The task is to find the thickness of a film with (001) faces at which BeO (P4_2/mnm) has a band gap of 5.88 eV, to within 0.04 eV. Calculations with RPBE+D3, run in GPAW, are used for this. The structures used here come from an earlier relaxation with PBEsol. The setting can take only the values 4, 6.7, 9.4 and 12.1 Å, and each run uses one of these.

The first run, at 9.4 Å, gives 6.01 eV. The target is lower than this. A second run, at 4 Å, is needed to see in which direction to proceed, and it gives 5.34 eV. The target is bracketed by the runs at 4 Å and 9.4 Å. At 6.7 Å, in between, the result is 5.88 eV. The target is reached within the tolerance after three runs, and the search ends here.